The task is to determine the biaxial strain in the (0001) plane at which the in-plane stress of RbBrO3 (R3m) reaches -0.56 GPa, within 0.05 GPa. This is addressed by calculations with r2SCAN in VASP 6.6.1. Only the following settings can be evaluated: -1, -0.5, +0.5 and +1 %.

The search begins at -0.5 %, which gives -0.26 GPa. At this stage the result is too high. It is known that more stretching needs more tensile stress. The search therefore moves to -1 %, where the value is -0.53 GPa. This meets the tolerance, and the search is complete after two runs.